This section determines the pressure at which the lattice parameter c of GaInSbP (P3m1) reaches 6.7954 Å, within 0.0080 Å. The answer is obtained from PET-OMAD-S+D3(BJ) calculations in UPET 0.3.1. The available runs are restricted to the settings 0, 1.5, 3 and 6 GPa.

A first calculation at 1.5 GPa gives 6.8433 Å. The last value was too high. Because pressure usually shortens the lattice parameters, the search continued at 3 GPa, where the value is 6.8002 Å. With this result the target of 6.7954 Å is met within the tolerance, and the search ends.